## Finding a target ionisation energy among films that contain selenium

This search goes through 11 films that contain selenium to find an ionisation energy of 6.169 eV, within 0.060 eV. We calculate the ionisation energy with PBEsol in the unnamed plane-wave code for one crystal at a time. Earlier calculations give the mean nearest-neighbour distance of each candidate, as the following table lists.

```
candidate	crystal structure	film	mean nearest-neighbour distance (Å)
ZnAl4As4Se(11-20)	R3m	8.0 Å	2.414
ZnSe(11-20)	R3m	8.0 Å	2.384
NaLiAl2Se4(010)	C222_1	9.6 Å	2.474
ZnInAsSe(11-20)	R3m	4.2 Å	2.436
SrAlGaSe4(101)	P4/nbm	9.6 Å	2.450
Cs2Pt3Se2S2(110)	Fmm2	5.6 Å	2.531
Mg2CdSeS2(100)	Cmc2_1	18.5 Å	2.452
Zn4SeS3(11-20)	P3m1	3.8 Å	2.253
Zn4Se3S(11-20)	R3m	5.9 Å	2.347
Zn2Cd2SeS3(11-20)	R3m	4.0 Å	2.336
Zn3Hg2Se5(100)	Imm2	6.2 Å	2.445
```

Earlier results for films that contain selenium guide the search. In these crystals, the ionisation energy is mostly lower when the mean nearest-neighbour distance is larger. The first candidate, NaLiAl2Se4(010), gives 4.604 eV. Too low, so we pick a crystal with a smaller mean nearest-neighbour distance, namely Zn4Se3S(11-20) at 2.347 Å. It yields 5.743 eV. A smaller mean nearest-neighbour distance should raise the value, so we try Zn2Cd2SeS3(11-20) (2.336 Å) and find 5.957 eV. Since the value is too low, we choose Zn4SeS3(11-20), with a smaller mean nearest-neighbour distance of 2.253 Å. The calculation gives 6.215 eV. So the search ends here, with the crystal it looks for.